Our question is which of 11 crystals that contain cobalt has a Young's modulus of 182 GPa, allowing a tolerance of 6 GPa. We calculate the Young's modulus with PET-OMat-S in UPET, one candidate after another. We can draw on earlier calculations here, since they give the volume per atom of every candidate. The table that follows summarizes them.

```
candidate              volume per atom (Å³)
Fe2Co5 (C2/m)                         11.12
ZrTaAl4Co6 (Pmm2)                     13.01
CoCuAu2 (C2/m)                        15.04
MgCo4S6 (R-3)                         14.13
AlCo2Cu (P3m1)                        11.99
Co3Ni (Cu3Au type)                    10.82
FeCoB (Amm2)                           8.87
Co2NiMo2Si4 (P3m1)                    13.87
V3MnFe4Co4Si4 (P-43m)                 11.18
ZrTiTa2Co8 (P3m1)                     12.80
VCo4Ni3Si4 (Pm)                       11.08
```

Earlier results for crystals that contain cobalt show that those with a larger volume per atom mostly have a lower Young's modulus, and we can use this to guide our choice. A first calculation for CoCuAu2 gives 91 GPa. To bring the value up toward the target, we pick a crystal with a smaller volume per atom, namely ZrTiTa2Co8 with 12.80 Å³. It yields 219 GPa. Estimate by straight line: volume per atom ≈ 13.45 Å³. Next Co2NiMo2Si4 (13.87 Å³): 117 GPa. From a linear estimate based on the last two results, the target lies at a volume per atom of about 13.19 Å³. Among those left, ZrTaAl4Co6 is nearest (13.01 Å³) and gives 181 GPa. Since this result falls within the tolerance, we have found the crystal that matches 182 GPa, after four runs.